**Screening crystals of space group Pm by volume per atom**

Using r2SCAN in VASP 6.6.1, we searched among 15 crystals of space group Pm for one whose volume per atom is 31.60 Å³, allowing a deviation of 0.80 Å³, and calculated the candidates one by one.

For each candidate we already had the mean atomic mass, as shown in the following table.

```
candidate       mean atomic mass (u)
Si7SnC8                         25.7
Mg3ZnSeS3                       39.2
Si3GeC2N8                       20.9
Cd4Te2SeS                      102.0
Ni2Pd2SiGe3                     72.0
Ni2Mo2SiGe3                     69.4
Co3NiSi2                        48.6
Ni3Pt5Si6Ge2                    91.6
Hf2WMoO10                       56.9
Al5InSb6                        81.7
SiGe4Sn2Pb                      95.4
NiIr3Si3Ge                      99.0
Al2In4B2Sb3As5                  79.7
Ti2CoPtSi4                      57.8
Ta2VCN2                         75.5
```

Earlier results for crystals of space group Pm show that those with a higher mean atomic mass mostly also have a larger volume per atom, and this was used to guide the choice of candidates.

We began with Ni2Pd2SiGe3 and obtained a volume per atom of 14.41 Å³. With the value below the target, we moved to Cd4Te2SeS, whose mean atomic mass of 102.0 u is higher, and found 31.07 Å³. This is the crystal that was sought, so the search ended here after two runs.